Using VASP with r2SCAN+D3(BJ), we determine the biaxial strain in the (110) plane at which the density of LaCuSeO (P4/nmm) comes to 7.07 g/cm³, allowing a tolerance of 0.01 g/cm³. Runs are limited to -1.5, -1, -0.5 and 0 %, and no intermediate settings are available.

Starting at −1 %, we obtain 7.03 g/cm³. So far the value is too low. It is known that stretching a crystal usually lowers its density. The search therefore moves to −1.5 %, which gives 7.07 g/cm³. This agrees with the target of 7.07 g/cm³ within the tolerance, and the search ends after two runs.